Which of the crystals of three elements has the wanted maximum zone-centre phonon frequency without LO shift

Task: among 16 crystals of three elements, find one with a maximum zone-centre phonon frequency without LO shift of 285 cm⁻¹, within 20 cm⁻¹. Each candidate is calculated in turn with WC in SIESTA.

We already have the mean nearest-neighbour distance of each candidate from earlier calculations. They are listed below.

<table>
<tr><th>candidate</th><th>structure</th><th>mean nearest-neighbour distance (Å)</th></tr>
<tr><td>Li2TaSe2</td><td>P-4m2</td><td>2.575</td></tr>
<tr><td>Zn3PbTe4</td><td>P-43m</td><td>2.715</td></tr>
<tr><td>CaIn2C2</td><td>P2/m</td><td>2.275</td></tr>
<tr><td>MgAlSi</td><td>P4/nmm</td><td>2.644</td></tr>
<tr><td>MgHfN2</td><td>I4_1/amd</td><td>2.193</td></tr>
<tr><td>LaZn3C2</td><td>P6/mmm</td><td>2.386</td></tr>
<tr><td>LiHg2Bi</td><td>Heusler</td><td>3.115</td></tr>
<tr><td>Al2CoCu</td><td>P4/mmm</td><td>2.487</td></tr>
<tr><td>AuSn2Bi</td><td>P-3m1</td><td>2.949</td></tr>
<tr><td>SnBiF</td><td>P-6m2</td><td>2.860</td></tr>
<tr><td>Al2NiRu</td><td>P4/mmm</td><td>2.539</td></tr>
<tr><td>TaAlO4</td><td>Cmmm</td><td>1.945</td></tr>
<tr><td>Si2GeSn</td><td>P3m1</td><td>2.468</td></tr>
<tr><td>In3SbP2</td><td>I-4m2</td><td>2.624</td></tr>
<tr><td>YTlS2</td><td>R-3m</td><td>2.840</td></tr>
<tr><td>BaTiSe3</td><td>P4mm</td><td>2.657</td></tr>
</table>

The rule for crystals of three elements is simple. A larger mean nearest-neighbour distance mostly comes with a lower maximum zone-centre phonon frequency without LO shift. So mean nearest-neighbour distance guides the search.

1. We begin with MgHfN2 and get 570 cm⁻¹.
2. This is too high, so we need a larger mean nearest-neighbour distance. In3SbP2 has 2.624 Å. Its result is 299 cm⁻¹.

This crystal matches the target. The search ends.